# Crystals that contain silver and the search for a wanted formation energy

Which of 14 crystals that contain silver has a formation energy of −2.048 eV/atom, within 0.060 eV/atom? We calculate the formation energy with PBE+U in VASP 6.6.1, one candidate at a time.

We know the mean atomic mass of all candidates in advance, as the table below shows.

| candidate | mean atomic mass (u) |
|---|---|
| Fe2Ag2Si2O7 (Ama2) | 38 |
| Ti2CrAg6F18 (P-3m1) | 42 |
| MnAg2OF4 (Cmcm) | 45 |
| Na2GdAgI6 (R3) | 107 |
| MgFe4Ag3O8 (C2/m) | 44 |
| MgCrAg2F7 (Imma) | 39 |
| MgVAg2F7 (Imma) | 39 |
| CdFeAg2F7 (Imma) | 47 |
| CrAgAuO3 (C2/c) | 67 |
| Cs2Mn3AgF12 (R-3m) | 43 |
| MnFe3Ag3O8 (R-3m) | 45 |
| Cr3FeAg4O8 (R-3m) | 48 |
| Ta6CrAg2O18 (C2/m) | 61 |
| Eu3Ag8B6 (Fmmm) | 81 |

Earlier calculations on crystals that contain silver reveal a trend: the crystals with a higher mean atomic mass mostly show a higher formation energy as well. The search follows this trend.

1. A first calculation, for Na2GdAgI6, returns −1.322 eV/atom.
2. This result is too high, so we turn to a crystal with a lower mean atomic mass: Eu3Ag8B6, whose mean atomic mass is 81 u. It gives 0.338 eV/atom.
3. Here Eu3Ag8B6 departs from the expected trend and moves away from the target, so more than the mean atomic mass matters. The search continues. We are above the target and move to Fe2Ag2Si2O7, whose mean atomic mass of 38 u is lower. This gives −2.012 eV/atom.

The result meets the target of −2.048 eV/atom, so this crystal is the one sought.